This memo records a search for the share of Se replaced by S at which Na2MgSe2 (P-4m2) has a maximum zone-centre vibration frequency of 320 cm⁻¹, within 2 cm⁻¹, using PBEsol in VASP 6.6.1. The set of permitted settings is 0, 25, 50, 75 and 100 %. Runs outside this set are not possible.

The first run, at 25 %, gives 311 cm⁻¹. This is below the target. One run does not show which direction to go, so a second run is made at 0 %. It gives 299 cm⁻¹. From a straight line through the two latest results, the target falls at roughly 44 %. The closest available setting is 50 %. It yields 320 cm⁻¹. The target of 320 cm⁻¹ is met within tolerance, and the search stops here.